The question addressed is at which biaxial strain in the (001) plane the volume per atom of AlCoRuSn (P4mm) comes to 14.24 Å³, within 0.03 Å³. It is answered with PBE calculations in GPAW. Calculations can be carried out at -2, -1, 0, +1 and +2 % and at no other settings.

The search is started at 0 %, where 14.42 Å³ is obtained. The value obtained so far is too high. Since stretching a crystal usually gives it more volume, -1 % was run next, and 14.25 Å³ was obtained. The result is close enough to 14.24 Å³, so the search is ended. In total, two runs were made.